Among 11 crystals of space group Pm-3m that contain tellurium, we seek one whose shear modulus equals 23.7 GPa within 0.9 GPa. The shear modulus is computed with PBEsol in GPAW, for a single candidate per run. We begin from values obtained in earlier calculations. The formation energy of each candidate is shown below.

| candidate | formation energy (eV/atom) |
|---|---|
| Ge3SnTe4 | -0.1184 |
| Zn3SnTe4 | -0.1633 |
| Zn3PbTe4 | -0.1153 |
| ZnSn3Te4 | -0.2146 |
| Ba3GeTe4 | -1.1784 |
| GeSn3Te4 | -0.2122 |
| Ca4Te3Se | -1.7123 |
| Ge4TeS3 | -0.1568 |
| Ge4Te3S | -0.0780 |
| Ca3SnTe4 | -1.2858 |
| Cd3PbTe4 | -0.2562 |

Previous results for crystals of space group Pm-3m that contain tellurium suggest a rule we can use here: a higher formation energy mostly comes with a higher shear modulus. We pick candidates accordingly. Run 1: GeSn3Te4, which gives 34.8 GPa. Since we are above the target, we move to a lower formation energy. Ba3GeTe4, at -1.1784 eV/atom, gives 17.3 GPa. The result is below the target. We therefore choose a candidate with a higher formation energy, namely Cd3PbTe4 (-0.2562 eV/atom), and obtain 24.3 GPa. This value matches the target of 23.7 GPa, so the crystal is the one sought, and we stop here.